## Control of the volume per atom of Ge2TeS (P4/mmm) by pressure

The target is a volume per atom of 23.1 Å³ ± 0.1 Å³ for Ge2TeS (P4/mmm). The required pressure is found from PBE runs in VASP. Calculations are available only at 0, 1.5, 3 and 6 GPa.

A first calculation at 1.5 GPa yields 23.3 Å³. With the value too high, the next step follows from physics: pressure lowers the volume per atom. Hence 6 GPa, giving 21.8 Å³. Bracketed by 1.5 GPa and 6 GPa, the target calls for a run at 3 GPa, which yields 22.8 Å³. No available setting reaches the target of 23.1 Å³ within tolerance. The results for the neighbours 1.5 GPa and 3 GPa lie on either side, with 1.5 GPa closest at 23.3 Å³. A straight line between them meets the target at about 2.1 GPa.